Which strain along [110] under uniaxial stress gives the wanted mean nearest-neighbour distance for C (diamond)

I want the strain along [110] under uniaxial stress at which the mean nearest-neighbour distance of C (diamond) reaches 1.5254 Å, within 0.0007 Å. I calculate it with r2SCAN+D3(BJ) in the unnamed plane-wave code. The available settings are -1.5, -1, -0.5 and 0 %, and nothing in between.

The first run, at -0.5 %, gives 1.5340 Å. Current result: too high. Because stretching a crystal usually moves its atoms apart, the next setting is -1 %. It gives 1.5294 Å.

A linear estimate gives about -1.43 %. I take -1.5 %, the nearest setting, and get 1.5249 Å. This is close enough to 1.5254 Å. The search ends after three runs.